# The maximum zone-centre phonon frequency without LO shift of crystals of space group Cm that contain tellurium: a screening

This search goes through 11 crystals of space group Cm that contain tellurium to find a maximum zone-centre phonon frequency without LO shift of 242.95 cm⁻¹, within 6.00 cm⁻¹. We calculate the maximum zone-centre phonon frequency without LO shift with PET-OMat-S in UPET for one crystal at a time.

Earlier calculations provide the following values of the bulk modulus for the candidates.

```
candidate,bulk modulus (GPa)
TiWSnTe6,16
Zn6TeSe3S2,56
Ge6SnTe6Se,30
Hf4TeSe2S5,42
Zn2CdHgTe4,37
Ag2HgSiTeSe3,42
Mg2CdHgTe4,35
BiSbTe2Se,8
Ge2SnTe2Se,29
Zn3PbTe2SeS,36
BiSb3Te3Se3,17
```

Earlier results for crystals of space group Cm that contain tellurium show that those with a higher bulk modulus mostly have a higher maximum zone-centre phonon frequency without LO shift, and this guides the choice of the next candidate.

For Ge6SnTe6Se, the first candidate, the calculated maximum zone-centre phonon frequency without LO shift is 179.22 cm⁻¹. Since the value is too low, we choose Hf4TeSe2S5, with a higher bulk modulus of 42 GPa. The calculation gives 310.22 cm⁻¹. The last two points, on a straight line, place the target near a bulk modulus of 36 GPa. We choose Zn3PbTe2SeS, whose bulk modulus of 36 GPa comes closest, and obtain 277.44 cm⁻¹. The result lies above the target. We therefore turn to Mg2CdHgTe4, whose bulk modulus of 35 GPa is lower, and obtain 246.89 cm⁻¹. That matches the target of 242.95 cm⁻¹, and the search stops after four runs.